Among 9 crystals that contain oxygen, I searched for one with a volume per atom of 9.81 Å³, within 0.08 Å³. The calculations used HISS in the unnamed code, one candidate per run.

The candidates and their known mean atomic mass:

```
candidate	mean atomic mass (u)
Ti4C3O (Cmmm)	30.4
WO2 (rutile)	71.9
Zr2SiGeO8 (I-4m2)	34.3
HfVSn2O8 (Immm)	49.6
GdGaO3 (C2/m)	55.0
AlFeAu2O4 (R-3m)	67.6
GdYSc2O6 (Pmn2_1)	43.2
SiGeSn2O8 (I-4m2)	38.8
LaAgO2 (R-3m)	69.7
```

Earlier results tell us something about crystals that contain oxygen. When the mean atomic mass is higher, the volume per atom is mostly larger too. I relied on that.

The first candidate is AlFeAu2O4. Its volume per atom comes out as 11.65 Å³.

The result is above the target. I moved to a crystal with a lower mean atomic mass, GdGaO3 with 55.0 u. It comes out at 12.71 Å³.

The rule of thumb doesn't hold for GdGaO3. Its result moved away from the target, so mean atomic mass is not the whole story. Since the value is too high, the next candidate is SiGeSn2O8, with a lower mean atomic mass of 38.8 u. Its result is 10.71 Å³.

The last two results, on a straight line, reach the target at a mean atomic mass near 31.5 u. Among the candidates left, Ti4C3O is nearest with 30.4 u. It comes out at 9.76 Å³.

So this is the crystal that meets 9.81 Å³.